The question is at which thickness of a film with (110) faces the work function of Nb (bcc) reaches 4.08 eV, within 0.01 eV. Calculations with PBEsol in SIESTA answer it. Calculations are available only at 4.6, 9.3, 13.9 and 18.5 Å.

The first run is at 13.9 Å. It gives 4.18 eV. This value is too high. One run does not show which way to go. A second run is therefore made at 9.3 Å. It gives 4.16 eV. The last step moved toward the target but fell short. So the next setting is 4.6 Å, further along. The result is 4.08 eV. This is within the tolerance of the target. The search stops here.